For Ni3PdGe4 (Pm), we search for the pressure that gives a density of 8.66 g/cm³ within 0.04 g/cm³, using PBE in SIESTA. A run is possible at 0, 5, 10 and 15 GPa, and at no setting in between or beyond.

The search begins at 5 GPa, which gives 8.41 g/cm³.

Because the value is too low and pressure raises the density, the search chooses 10 GPa next. That run returns 8.68 g/cm³.

The target, 8.66 g/cm³, is reached within the tolerance, and the search stops.